## Target band gap among crystals of space group R-3m

The aim is to find, among 15 crystals of space group R-3m, one with a band gap of 5.056 eV (tolerance 0.200 eV). Candidates are calculated one by one using HSE06 in the unnamed plane-wave code. The calculations use structures previously relaxed with a different method, PBEsol.

The mean atomic mass of each candidate is already known and is listed below.

```
candidate	mean atomic mass (u)
Ni	58.69
SrMnF6	32.07
ZnPb6Se7	132.96
Al2HgSe2	82.50
NaInSe2	73.94
MnO	35.47
Y3AlN4	43.72
Cs4GeSnCl12	63.80
Pb2SeS	131.36
Zr3HfO8	48.35
LiAlO2	16.48
Pb4SeS3	125.49
YAuO2	79.47
CsLaS2	83.98
YAuS2	87.50
```

Among crystals of space group R-3m, a higher mean atomic mass has mostly gone with a smaller band gap in earlier results. The search used this as a guide.

The search begins with CsLaS2, whose band gap comes out at 3.345 eV.

The value is below the target, so Cs4GeSnCl12 is chosen for its lower mean atomic mass of 63.80 u. Its result is 3.708 eV.

With the result too low, the next choice is Y3AlN4, which has a lower mean atomic mass (43.72 u). The calculation gives 1.302 eV.

The rule of thumb fails for Y3AlN4: its result is further from the target than before. Mean atomic mass therefore cannot be the only factor, and the search continues. To bring the value up, a candidate with a lower mean atomic mass is needed. LiAlO2, whose mean atomic mass is 16.48 u, gives 8.337 eV.

Taking the last two results as points on a straight line places the target at a mean atomic mass near 29.18 u. With 32.07 u, SrMnF6 is the nearest remaining candidate. It gives 5.131 eV.

This crystal is therefore the one sought, and the search ends here.